The biaxial strain in the (010) plane at which Mg2ZnO3 (Immm) attains a specified band gap

This brief records a search for the biaxial strain in the (010) plane that brings the band gap of Mg2ZnO3 (Immm) to 2.422 eV, to within 0.020 eV, using WC as implemented in FLEUR. Prior to these calculations, all structures were relaxed using PBE. Only the settings -2, -1, 0, +1 and +2 % are accessible to the calculations.

The run at 0 % returns 2.629 eV. This is too high. As a single run does not show which direction to take, a second run is made at +2 %. It gives 2.419 eV. The value is sufficiently close to the target of 2.422 eV, and the search is complete after two runs.